Screening crystals with the Heusler structure for a target density

Out of 14 crystals with the Heusler structure, I want one whose density comes to 10.515 g/cm³ within 0.400 g/cm³. The calculations use MS2 in VASP 6.6.1, and I do them for one candidate at a time. Known values of the mean atomic mass for all candidates:

```
candidate  mean atomic mass (u)
Ta2RuRe                     162
Li2MgIn                      38
LiGa2Ru                      62
TaAlRu2                     103
LiIn2Ru                      84
ScPt2Sn                     138
Ni2RuPb                     106
LiIn2Pt                     108
Li2MgPb                      61
CdNi2Ru                      83
LiRuPb2                     131
LiY2Ru                       71
Li2MgCd                      38
Li2MgHg                      60
```

My choice follows a trend from earlier results for crystals with the Heusler structure: a higher mean atomic mass mostly means a higher density.

Starting with LiGa2Ru, I obtain a density of 7.727 g/cm³.

That is too low, so the next candidate should have a higher mean atomic mass. I chose LiIn2Ru, whose mean atomic mass is 84 u. It gives 8.444 g/cm³.

The straight line through the last two results meets the target near a mean atomic mass of 148 u, so I ran ScPt2Sn, whose mean atomic mass of 138 u is the closest left. It gives 13.196 g/cm³.

A linear estimate from the last two results points to a mean atomic mass near 108 u. The closest remaining crystal is LiIn2Pt, at 108 u, which gives 10.467 g/cm³.

This crystal meets the criterion, so I stopped after four runs.